Runs with PBEsol in GPAW 26.7.0 determine at which strain along [110] under uniaxial stress the band gap of ZrO2 (P4_2/nmc) comes to 3.873 eV, within 0.006 eV. The structures used here were relaxed with PBE in advance. Calculations can be run at -0.5, 0, +0.5 and +1 % only.

Starting at 0 % gives 3.962 eV.

The result lies above the target, and a single run gives no direction. The run at −0.5 % gives 3.991 eV.

Wrong direction. The next run, at +0.5 % on the other side, gives 3.923 eV.

By a straight line through the last two runs, the target lies near +1.24 %. At +1 %, the nearest available setting, the result is 3.877 eV.

This is within the tolerance. The search is complete after four runs.

The table below gives every run in order of execution.

```
strain (%),band gap (eV)
0,3.962
-0.5,3.991
0.5,3.923
1,3.877
```